This section describes a search among 12 films with (11-20) faces for an ionisation energy of 6.7 eV, within a tolerance of 0.1 eV. Each candidate was calculated in turn with r2SCAN+D3(BJ)-ATM as implemented in the unnamed code.

The following table lists the band gap of each candidate, taken from earlier calculations.

```
candidate        crystal structure    film  band gap (eV)
CsCd4P3(11-20)                R-3m   8.7 Å           0.82
ScInN2(11-20)                 P3m1   3.6 Å           1.82
BP(11-20)                     R-3m   8.1 Å           0.50
RbSbF6(11-20)                  R-3   3.9 Å           6.67
LaAlO3(11-20)                 R-3c  10.7 Å           4.26
GaIn4P5(11-20)                 R3m   6.1 Å           0.88
KSrCO3F(11-20)               P-6m2   7.8 Å           4.23
Ga2SbAs(11-20)                P3m1   4.2 Å           1.75
Y2O3(11-20)                  P-3m1   9.2 Å           3.16
MgZnO2(11-20)                 R-3m   6.0 Å           1.39
AlGaInP3(11-20)               P3m1   4.0 Å           2.31
KBrO3(11-20)                   R3m  17.8 Å           4.31
```

Among films with (11-20) faces, a larger band gap mostly goes with a higher ionisation energy, according to earlier results. This guides which candidate to try next. The search begins with LaAlO3(11-20). Its ionisation energy is 6.5 eV. This is below the target, so we turned to KBrO3(11-20), whose band gap of 4.31 eV is larger. Its result is 6.7 eV. This crystal satisfies the target of 6.7 eV, which ends the search.